## Finding the biaxial strain in the (010) plane that gives In3Cu5O4 (Cm) the right volume per atom

The aim here is to find the biaxial strain in the (010) plane at which the volume per atom of In3Cu5O4 (Cm) reaches 15.939 Å³, within 0.004 Å³. Calculations with SevenNet-0 in SevenNet 0.13.0 provide the answer. Because runs can only be performed at -3, -2, -1 and 0 %, the question comes down to choosing among these settings.

To begin with, a run at 0 % gives 15.985 Å³.

So far the result is too high. Physics offers a guide here: stretching a crystal usually gives it more volume. Following that hint, the next run uses −2 % and yields 15.939 Å³.

This settles the question: at −2 % the value comes to 15.939 Å³, within range of 15.939 Å³, and it took two runs to get there.